# Crystals of space group Pm-3m: finding a match for a target transverse speed of sound

We're looking among 10 crystals of space group Pm-3m for one with a transverse speed of sound of 4.3 km/s, to within 0.1 km/s. We work through them one by one, using PET-OMAD-S in UPET. From earlier calculations we already know the mean nearest-neighbour distance for every candidate. The table lists them.

```
candidate	mean nearest-neighbour distance (Å)
Na4H3Cl	2.59
SrPb3S4	2.96
Sb	3.06
Ba3PbSe4	3.23
Na3LiBr4	2.91
Sc3GaSi	2.66
SrCa3O4	2.44
KLi3I4	3.15
MgPb3S4	2.89
CaPb3S4	2.92
```

For crystals of space group Pm-3m, a larger mean nearest-neighbour distance has mostly gone with a lower transverse speed of sound in earlier results, so that's a useful guide here. We start with Ba3PbSe4, and its transverse speed of sound comes out at 1.9 km/s. Too low. Next is SrCa3O4, whose mean nearest-neighbour distance is smaller at 2.44 Å, and it gives 4.3 km/s. This crystal fits, and the search ends after two runs.